Calculations with HSE06 in the unnamed code were used to find the share of Cd replaced by Zn at which Cd2HgO3 (R-3m) has a band gap of 1.465 eV, within 0.030 eV. Runs can be performed at 25, 50, 75 and 100 %, and at no other setting.

At 100 %, the first calculation gave 2.122 eV. Starting at the limit of the range, the first run gave too high a value. The remaining settings all lie on one side of it. Of these, 75 % comes next. Its run gives 1.809 eV. Drawing a straight line through the last two results gives about 48 % for the target. The closest setting available, 50 %, gave 1.640 eV. A linear estimate from the last two runs places the target near 24 %. We used the nearest available setting, 25 %, and obtained 1.466 eV. This lies within the tolerance of the target value. No further runs are needed.

All runs are collected in the following table in chronological order.

```
share replaced (%)  band gap (eV)
100                         2.122
75                          1.809
50                          1.640
25                          1.466
```